Which of the crystals that contain oxygen has the wanted band gap

Here we search 10 crystals that contain oxygen for a band gap of 4.65 eV, allowing 0.10 eV. The calculations use PBE+D3(BJ) in VASP and treat one candidate at a time. All structures had first been relaxed with PBEsol, and the calculations were then done on those structures.

For every candidate the mean atomic mass is known in advance, as listed below.

\begin{tabular}{lr}
\hline
candidate & mean atomic mass (u) \\
\hline
MgZnSi2O6 (R3) & 24 \\
SiO2 (C222\_1) & 20 \\
Mg5CdO6 (Cm) & 27 \\
SnO2 (P3\_221) & 50 \\
KAgSiO3 (C2/c) & 37 \\
K2PNO6 (Pm) & 22 \\
Ag8S3O (F-43m) & 81 \\
SbO2 (C2/c) & 51 \\
CdBiBrO2 (P2\_1/m) & 87 \\
Ba2PbO4 (I4/mmm) & 78 \\
\hline
\end{tabular}

To choose among the candidates, we use a trend seen in earlier results for crystals that contain oxygen: those with a higher mean atomic mass mostly show a smaller band gap. The calculation for Ba2PbO4 comes first and gives 1.45 eV. This is too low, so we turn to a crystal with a lower mean atomic mass: SiO2, whose mean atomic mass is 20 u. It gives 5.61 eV. The last two results give a linear estimate. The target should lie at a mean atomic mass of about 33 u. Among those left, KAgSiO3 is closest at 37 u. It yields 1.66 eV. From a linear estimate based on the last two runs, the target should lie at a mean atomic mass near 24 u. The closest candidate left is MgZnSi2O6, with 24 u. Its result is 4.64 eV. With this, the target of 4.65 eV is met, and the search among the crystals ends.